This record asks which of 11 crystals that contain tellurium has a mean nearest-neighbour distance of 2.5050 Å, to within 0.0100 Å. The mean nearest-neighbour distance is calculated for one candidate at a time with PBE+D3(BJ) in the unnamed code.

The mean atomic mass of each candidate is already known and is listed below.

| candidate | structure | mean atomic mass (u) |
|---|---|---|
| In6TeSe3S2 | Cm | 93.1 |
| AlGaTeSe | P3m1 | 75.8 |
| Al3Ga5Te2Se3S3 | P3m1 | 63.6 |
| TeSe3 | P3_121 | 91.1 |
| ZrGeTe4 | Cmc2_1 | 112.4 |
| Sb2TeSeS | R3m | 96.4 |
| Sb4Te3S3 | C2/m | 96.6 |
| NbMo3Te8 | Pm | 116.8 |
| NbWTeS3 | P3m1 | 83.4 |
| ScVTe2Se2 | P-6m2 | 84.8 |
| W2Mo2TeSe6S | P3m1 | 99.4 |

Earlier results for crystals that contain tellurium show that those with a higher mean atomic mass mostly have a larger mean nearest-neighbour distance, and this guided the choice of candidates. The search begins with NbMo3Te8, whose mean nearest-neighbour distance comes out at 2.7406 Å. As the result exceeds the target, the next candidate has a lower mean atomic mass. TeSe3 (91.1 u) yields 2.5089 Å. This crystal is therefore the one sought, and the search ends here.